# The share of Mg replaced by Cd at which MgCl2 (CdI2 type) reaches a given lattice parameter a

Let us ask at what share of Mg replaced by Cd the lattice parameter a of MgCl2 (CdI2 type) equals 3.85 Å, allowing a tolerance of 0.01 Å. The answer comes from calculations with PBE+D3(BJ), made in VASP 6.6.1. For this question the available settings are 0, 33.3, 66.7 and 100 %, and the answer must be drawn from among them.

A first calculation at 33.3 % yields 3.69 Å. The result falls short of the target. One run cannot show the direction, so we try 100 % as well and obtain 3.86 Å.

The result meets the target of 3.85 Å within the tolerance, which ends the search after two runs. For completeness, interpolation between the runs gives about 96.1 % for exactly 3.85 Å.